Candidates from a set of 14 crystals of space group Pm that contain nitrogen are calculated in turn, with SevenNet-l3i5 in SevenNet 0.13.0, until one has a bulk modulus within 4 GPa of 70 GPa.

The formation energy of each candidate is known from earlier calculations and is listed below.

```json
[
  {"candidate": "MgZn2Al2Si3N8", "formation energy (eV/atom)": -0.95},
  {"candidate": "Ta3Al3N8", "formation energy (eV/atom)": -1.12},
  {"candidate": "Mg3Al2Si3N8", "formation energy (eV/atom)": -1.12},
  {"candidate": "GaInAsN", "formation energy (eV/atom)": -0.01},
  {"candidate": "AlGaSb2N4", "formation energy (eV/atom)": -0.18},
  {"candidate": "GeSn5N8", "formation energy (eV/atom)": 0.23},
  {"candidate": "Al2Ga2PN3", "formation energy (eV/atom)": -0.63},
  {"candidate": "Ta2W3C2N3", "formation energy (eV/atom)": -0.46},
  {"candidate": "AlGa2BAs2N2", "formation energy (eV/atom)": -0.19},
  {"candidate": "YSc4AlIn2N8", "formation energy (eV/atom)": -1.20},
  {"candidate": "AlGa3PN3", "formation energy (eV/atom)": -0.43},
  {"candidate": "Nb3AlGa2N8", "formation energy (eV/atom)": -0.68},
  {"candidate": "Zn6WMoN8", "formation energy (eV/atom)": -0.26},
  {"candidate": "Al3As3N8", "formation energy (eV/atom)": -0.31}
]
```

In earlier results for crystals of space group Pm that contain nitrogen, the formation energy and the bulk modulus mostly move in opposite directions: a higher formation energy comes with a lower bulk modulus. The search uses this. The search starts with Zn6WMoN8, which gives 126 GPa. To bring the value down, a candidate with a higher formation energy is taken: GaInAsN, at -0.01 eV/atom. The result is 68 GPa. This is the crystal sought. The search ends after two runs.